## Search for a target surface energy among films that contain tin

The question was which of 8 films that contain tin had a surface energy of 0.708 J/m², within 0.040 J/m². I calculated the surface energy for one candidate at a time with PBE+D3(BJ) in CP2K.

I started from the mean nearest-neighbour distance values that earlier calculations had produced for the candidates:

| candidate | crystal structure | film | mean nearest-neighbour distance (Å) |
|---|---|---|---|
| BaSn3(0001) | P6_3/mmc | 10.8 Å | 3.193 |
| GeSnO4(001) | P-42_1m | 12.2 Å | 1.957 |
| CuSn4(010) | Ccce | 6.0 Å | 2.754 |
| Mg2Sn(111) | antifluorite | 3.9 Å | 2.860 |
| CuSn(10-10) | NiAs type | 7.1 Å | 2.579 |
| SnO2(100) | rutile | 7.2 Å | 2.060 |
| GeSnPbC(11-20) | R3m | 8.1 Å | 2.336 |
| CdSnS2(110) | P4/mmm | 8.4 Å | 2.723 |

I relied on a trend seen in earlier results for films that contain tin: a larger mean nearest-neighbour distance mostly came with a lower surface energy.

1. I started with CuSn(10-10), which gave 1.205 J/m².
2. That was too high, so I took a crystal with a larger mean nearest-neighbour distance next: Mg2Sn(111), with a mean nearest-neighbour distance of 2.860 Å. It gave 0.700 J/m².

That was within the tolerance of the target, so this crystal was the one I was looking for.